**Locating the biaxial strain in the (100) plane at which ZrHfCl8 (P-1) attains a prescribed density**

For ZrHfCl8 (P-1), the aim is to find the biaxial strain in the (100) plane at which the density comes to 3.450 g/cm³ within 0.005 g/cm³. Calculations with PBE+D3(BJ), carried out in VASP, settle the matter. The calculations, however, can be carried out only at the settings -3.6, -2.4, -1.2 and 0 %, and the answer must therefore be sought among these values.

At 0 %, the starting point, the result is 3.351 g/cm³. It is known that stretching a crystal usually lowers its density. With the current value too low, this fixes the side on which the search must continue, and the run with −1.2 % returned 3.387 g/cm³.

A straight line through the last two runs reaches the target at about −3.3 %. The nearest available setting is −3.6 %, which gives 3.447 g/cm³. With this value inside the tolerance, the search comes to an end.